Tuning the lattice parameter c of Bi4AsBrO4 (C2/m) by varying the pressure

For Bi4AsBrO4 (C2/m), find the pressure that gives a lattice parameter c of 8.038 Å, within 0.003 Å. Method PBEsol, program CP2K. The settings are limited to 0, 0.5, 1 and 2 GPa.

Run 1, at 2 GPa, gives 7.990 Å.

So far the value is too low. It is known that pressure usually shortens the lattice parameters, so the next run uses 0.5 GPa and gives 8.040 Å.

The target of 8.038 Å is met within tolerance, so the search stops here.